Finding the biaxial strain in the (001) plane that gives Ti3MoSi2C6 (C2) the wanted strain normal to the plane

For Ti3MoSi2C6 (C2), we look for the biaxial strain in the (001) plane at which the strain normal to the plane comes to −1.176 %, allowing 0.300 % either way. We use SevenNet-0 in SevenNet 0.13.0 for each calculation. For this question, the runs are limited to -2, -1, +1 and +2 %. Other settings cannot be computed here.

We start at −1 % and get 1.258 %. The value so far is too high. Since a crystal that is stretched in a plane usually gets thinner across it, the next run uses +1 %, and it gives −1.244 %. Good, that lies within the tolerance of the target value. The search ends here. Between the runs, the value should pass −1.176 % at about +0.95 %, if we interpolate.